Screening crystals that contain arsenic for a target band gap

One candidate at a time, the band gap is calculated with BLYP in SIESTA until one of 15 crystals that contain arsenic gives 1.33 eV within 0.10 eV. Before these calculations, each structure was relaxed with PBE.

Each candidate's mean atomic mass is already available:

```
candidate   structure  mean atomic mass (u)
TaNbAsP            Pc                 94.94
Ga3SbAs2        I-4m2                 80.13
Ga5Sb2As2P       Imm2                 77.30
Ga5InAsP5        P3m1                 57.77
Cs3As5O9         P31m                 53.96
Cr2SbAs         P-6m2                 75.17
Rb3As5O9         P31m                 45.59
As2Te3           C2/m                106.53
Ba2NbAsO6      P4/mmm                 53.85
CaFe2As2       I4/mmm                 60.32
LaAsO3         P2_1/m                 52.37
Al4GaAs4P         R3m                 50.83
K3As5O9          P31m                 37.41
Tl3As5O9         P31m                 66.57
Ga2InAsP2        Imm2                 65.19
```

Guide for the search: in crystals that contain arsenic, earlier results pair a higher mean atomic mass mostly with a smaller band gap.

First run on Ga3SbAs2: 0.00 eV. Being below the target, this result points to a crystal with a lower mean atomic mass. CaFe2As2, whose mean atomic mass is 60.32 u, gives 0.00 eV. A lower mean atomic mass should raise the result. Candidate K3As5O9 (37.41 u) gives 3.07 eV. A straight line through the last two results puts the target at a mean atomic mass of about 50.39 u. Nearest among those left: Al4GaAs4P (50.83 u), giving 1.34 eV. That matches the target within tolerance. The search ends with this crystal.